## CrMoCN (P3m1): finding the biaxial strain in the (0001) plane that gives the wanted in-plane stress

At what biaxial strain in the (0001) plane does the in-plane stress of CrMoCN (P3m1) reach −16.005 GPa, within 1.000 GPa? We answer this with PBEsol calculations in VASP. Only a fixed set of settings can be run: -2, -1, +1 and +2 %.

The first try is at +2 %, and it gives 13.482 GPa. The last value was too high. Since more stretching needs more tensile stress, the right move is toward −1 %. The result there is −7.567 GPa. Using a straight line through the last two runs, we expect the target near −2.2 %. The closest setting is −2 %, and it gives −15.674 GPa. That falls within the tolerance. We are done after three runs.